GaCuO2 (R-3m): pressure required for a target mean nearest-neighbour distance

The pressure is sought at which GaCuO2 (R-3m) has a mean nearest-neighbour distance of 1.855 Å, within 0.002 Å, using calculations with PBEsol in VASP 6.6.1. Calculations are available only at 0, 5, 10, 15 and 20 GPa.

The search starts at 0 GPa, which gives 1.882 Å.

The value so far is too high. Since pressure usually brings the atoms closer together, the next setting is 10 GPa, which gives 1.855 Å. This is close enough to the target, and two runs suffice.